Finding the pressure that gives RuO2 (rutile) a chosen volume per atom

At which pressure does the volume per atom of RuO2 (rutile) reach 8.96 Å³, within 0.10 Å³? Calculations with PBEsol in the unnamed plane-wave code answer this. Calculations are available only at the following settings: -2, -1, 0, 3, 7, 30, 50, 75 and 100 GPa.

The first run, at 0 GPa, gives 10.28 Å³. The value so far is too high. Since pressure lowers the volume per atom, the next setting should lie on the side this indicates, so we try 7 GPa. It gives 10.04 Å³. A linear estimate from the last two runs puts the target at about 38.5 GPa. The nearest setting we can use is 30 GPa, and it gives 9.41 Å³. From a straight line through the two most recent results, the target lies at about 46.4 GPa. So the next run is at 50 GPa, the nearest available setting. It gives 9.00 Å³. At 50 GPa we obtain 9.00 Å³, which meets the target. In total the search needed four runs.